The aim here is to find at which share of Te replaced by Se the density of GeTe (R3m) comes to 5.73 g/cm³, within 0.03 g/cm³. I answer this with PBE calculations in VASP. Calculations can be carried out only at the following settings: 0, 25, 50, 75 and 100 %.

My first run used 50 % and gave a value of 5.57 g/cm³. The result is too low, but one point cannot show the direction of change, so I added a run at 75 %. This gave 5.43 g/cm³. From a linear estimate through the last two points, the target should lie at roughly 21 %. I chose 25 % as the nearest available setting, which gave 5.74 g/cm³. The result agrees with the target within the tolerance, and the search was complete after three runs.